The question is at which strain along [010] under uniaxial stress the volume per atom of Si2GeN4 (Cc) reaches 9.924 Å³, within 0.006 Å³. We answer it with PET-MAD-S 1.6+D3(BJ) calculations in UPET 0.3.1. Each run must use one of the settings -2.4, -1.6, -0.8 and 0 %. Other settings are not available.

The first run, at 0 %, gives 9.999 Å³. Known from physics: stretching a crystal usually gives it more volume. With the current value too high, the search moves to -1.6 % and obtains 9.921 Å³. The target is reached within the tolerance after two runs, and the search is complete. Between the runs, an interpolation puts the exact target of 9.924 Å³ near -1.538 %.